**The minimum direct gap across crystals that contain arsenic and how to locate a target value**

Here we search 10 crystals that contain arsenic for a minimum direct gap of 1.464 eV within 0.070 eV. We run PBE calculations in Quantum ESPRESSO 7.5, one candidate after the other. Before these calculations, the structures had been relaxed with PBEsol, which is not the method used for the values here.

To guide the search we use the mean atomic mass, already known for each candidate and listed below.

```
candidate   structure  mean atomic mass (u)
Ga5SbAs2P2      I-4m2                  68.2
Al3SbAs2         Imm2                  58.8
Ga3InAs4        P-4m2                  78.0
B2SbAs            R3m                  54.6
GaInAsP            Cm                  72.6
GaAsP2Se6        P2_1                  68.0
Al5GaAs6         Pmm2                  54.5
AlAsO4            I-4                  27.7
Ga5InAs3P3         Pm                  65.1
Al3Ga2AsP4         Cm                  41.9
```

The search is guided by a trend seen in earlier results for crystals that contain arsenic, where a higher mean atomic mass mostly goes with a smaller minimum direct gap.

We start with Al3Ga2AsP4. Its minimum direct gap is 1.943 eV.

The result is above the target, so the next candidate should have a higher mean atomic mass. We take Al5GaAs6, whose mean atomic mass is 54.5 u, and get 1.439 eV.

This crystal is the one we were looking for, since its result lies within the tolerance of the target.